This search determines the strain along [11-20] under uniaxial stress that brings the volume per atom of BeTe (wurtzite) to 22.849 Å³, within 0.020 Å³. Calculations use PET-OMat-S and are performed in UPET 0.3.1. Runs are available only at the following settings: -0.75, 0, +0.75 and +1.5 %.

First run: setting −0.75 %, result 22.634 Å³. Because stretching a crystal usually gives it more volume, and the value obtained so far is too low, the search moves to 0 %. This run gives 22.738 Å³. Assuming a linear dependence between the last two runs gives +0.80 %. The closest setting available, +0.75 %, yields 22.840 Å³. This meets the target within the tolerance, which concludes the search.